**Finding the pressure that gives MgCu2 (cubic Laves) a chosen lattice parameter a**

This search uses PBE in Quantum ESPRESSO to find the pressure at which MgCu2 (cubic Laves) reaches a lattice parameter a of 6.9006 Å within 0.0100 Å. Runs were not possible at arbitrary settings. We could use 0, 3, 6, 9 and 12 GPa and no others.

Our first calculation is at 0 GPa. The result is 7.0327 Å. The result so far is too high. Since pressure usually shortens the lattice parameters, the next setting should lie on the side that corrects this, so we ran 6 GPa, which gave 6.9062 Å. This meets the target within the tolerance, and the search stops here. All together, two runs were made.